**Finding a crystal with a given maximum zone-centre phonon frequency without LO shift among crystals that contain sulfur**

Which of 10 crystals that contain sulfur has a maximum zone-centre phonon frequency without LO shift of 331 cm⁻¹, within 6 cm⁻¹? To answer this, the maximum zone-centre phonon frequency without LO shift of one candidate after another is calculated with PBE in VASP.

For each candidate, the mean nearest-neighbour distance has been computed before. The following table lists these values.

```
candidate          mean nearest-neighbour distance (Å)
SnPbSeS (Pmm2)                                   2.892
CdPb3S4 (R-3m)                                   2.916
Cd2PbSe2S (I-4m2)                                2.692
In2CdS4 (spinel)                                 2.595
MgPbSeS (Pmm2)                                   2.671
Ti4SeS7 (R3m)                                    2.406
Mg2ZnCdS4 (P3m1)                                 2.438
CuS (P4_2/mmc)                                   2.305
RbLiSO4 (P6_3)                                   1.776
SrZrAg2S4 (Cmm2)                                 2.582
```

The search is guided by a trend seen in earlier results for crystals that contain sulfur, where a larger mean nearest-neighbour distance mostly comes with a lower maximum zone-centre phonon frequency without LO shift.

The first candidate is SnPbSeS, and its maximum zone-centre phonon frequency without LO shift comes out as 158 cm⁻¹. The result lies below the target, so the next choice is MgPbSeS, with a smaller mean nearest-neighbour distance of 2.671 Å. This gives 308 cm⁻¹. Joining the last two results with a straight line points to a mean nearest-neighbour distance of about 2.637 Å. Among those still untried, In2CdS4 (2.595 Å) is nearest, and its result is 335 cm⁻¹. That value is close enough to the target of 331 cm⁻¹, so this crystal is the one sought.